The question here is which biaxial strain in the (100) plane gives Cu3Au7 (C2) an in-plane stress of 2.039 GPa, within 0.300 GPa. It is answered by a series of PBE calculations in GPAW. Calculations are available only at the settings -3, -1.5, +1.5 and +3 %.

Starting at −3 %, the calculation produces −3.114 GPa.

At this stage the value was too low. It is known that more stretching needs more tensile stress. The search therefore turned to −1.5 %, and the result was −1.285 GPa.

A straight line fitted to the previous two runs crosses the target at about +1.2 %. The next calculation uses the closest available setting, +1.5 %, and yields 1.397 GPa.

Since the previous step was in the right direction but too short, the search goes further, to +3 %, where the result is 2.787 GPa.

The search ends without a suitable setting. The target of 2.039 GPa falls between the results for the neighbouring settings +1.5 % and +3 %, yet both lie outside the tolerance. The nearest result is that of +1.5 %, at 1.397 GPa, and linear interpolation places the target at about +2.2 %.